For TaCr5N6 (P-6m2), we looked for the biaxial strain in the (0001) plane at which the mean nearest-neighbour distance was 2.076 Å, give or take 0.003 Å. We ran MACE-MPA-0 in MACE at one setting after another. We restricted ourselves to -3, -1.5, 0, +1.5 and +3 %, because no calculations could be carried out at any other setting.

The first run, at 0 %, gave 2.053 Å. We were too low at this stage. Since stretching a crystal usually moves its atoms apart, we moved to +1.5 %, on the side that should correct this. That run gave 2.065 Å. The last two runs defined a straight line, which met the target at about +2.9 %. We chose +3 % as the nearest setting, and it gave 2.078 Å. The value lay within the tolerance, and the search was complete after three runs.

Here are all of the runs from this walkthrough, listed in the order they were made.

\begin{tabular}{lr}
\hline
strain (\%) & mean nearest-neighbour distance (Å) \\
\hline
0 & 2.053 \\
1.5 & 2.065 \\
3 & 2.078 \\
\hline
\end{tabular}